# Target mean nearest-neighbour distance for RbBr (CsCl type): a search over the shear strain between [001] and [110]

To find the shear strain between [001] and [110] for which the mean nearest-neighbour distance of RbBr (CsCl type) is 3.346 Å (within 0.007 Å), I ran a series of LDA calculations in VASP. Only 0, +2.25, +4.5 and +6.75 % can be used as settings.

Starting at 0 %, I obtain 3.440 Å. First run: an extreme setting, and the value is too high. There is nothing further out in that direction, so the search moves the other way. +2.25 % gives 3.404 Å. A straight line through the last two runs reaches the target at about +5.9 %. The nearest available setting is +6.75 %, which gives 3.331 Å. Since the results at +2.25 % and +6.75 % bracket the target, the next run was at +4.5 %, between the two. It yields 3.367 Å. The neighbouring settings +4.5 % and +6.75 % give results on either side of the target of 3.346 Å, and no setting between them is available. Neither result lies within the tolerance. The closest is +6.75 %, with 3.331 Å, and a straight line through both results meets the target near +5.8 %.

For reference, all of these runs are collected in the following table in the order I made them.

| strain (%) | mean nearest-neighbour distance (Å) |
|---|---|
| 0 | 3.440 |
| 2.25 | 3.404 |
| 6.75 | 3.331 |
| 4.5 | 3.367 |